This search looks for the strain along [0001] under uniaxial stress that gives BaSrCaMgSi2O8 (P3m1) a minimum direct gap of 4.638 eV, with a tolerance of 0.010 eV. All runs use PBE in VASP. The available settings are limited to -3, -1.5, 0, +1.5 and +3 %.

The run at 0 % comes first and gives 4.774 eV.

With the result too high and only one run so far, a second is made at +1.5 %: 4.711 eV.

A straight line through the last two runs reaches the target at about +3.2 %. The nearest available setting, +3 %, gives 4.639 eV.

This is within the tolerance. The search ends after three runs.

The complete sequence of runs is given in the following table.

| strain (%) | minimum direct gap (eV) |
|---|---|
| 0 | 4.774 |
| 1.5 | 4.711 |
| 3 | 4.639 |